**Looking through crystals of four elements for the required maximum zone-centre phonon frequency without LO shift**

This search covers 8 crystals of four elements. The target is a maximum zone-centre phonon frequency without LO shift of 356.8 cm⁻¹, with a tolerance of 10.0 cm⁻¹, and I calculate the candidates singly with MACE-MPA-0 in MACE.

Here are the known values of the bulk modulus for the candidates, taken from earlier calculations.

```
candidate          bulk modulus (GPa)
Zn2SiGeAs4 (Pc)                    70
GaIn5As3N3 (Cm)                    74
NaLiCo2O4 (P2/m)                  105
ZrSi2GeO8 (Pm)                    231
Mg6ZnCdO8 (C2/m)                  147
LaLuSc2O6 (P-3m1)                 144
WMoGeC (P3m1)                     217
TiPt2SnS8 (C2/m)                   42
```

For crystals of four elements, the maximum zone-centre phonon frequency without LO shift is mostly higher where the bulk modulus is higher, according to earlier results. This guided my choice.

Starting with ZrSi2GeO8, I get 856.5 cm⁻¹ for the maximum zone-centre phonon frequency without LO shift.

The value is above the target. I therefore chose TiPt2SnS8, with its lower bulk modulus of 42 GPa, and got 324.4 cm⁻¹.

Drawing a straight line through the two latest results suggests a bulk modulus of roughly 54 GPa. The closest remaining crystal is Zn2SiGeAs4, at 70 GPa, which yields 362.4 cm⁻¹.

This is the crystal I was looking for, so the search ends after three runs.